Setting the volume per atom of MnFe3B4 (Pm) by adjusting the biaxial strain in the (001) plane

At what biaxial strain in the (001) plane does MnFe3B4 (Pm) get a volume per atom of 8.179 Å³, within 0.020 Å³? Calculations with PET-OMat-S in UPET answer that. As for the grid, it covers -2, -1, 0, +1 and +2 % and nothing in between, since no other settings could be run.

Starting at +2 %, the result is 8.274 Å³. So far the result is too high, and stretching a crystal usually gives it more volume. That points to +1 %, and running it gave 8.177 Å³. With that, the target is met within tolerance and no further runs are needed.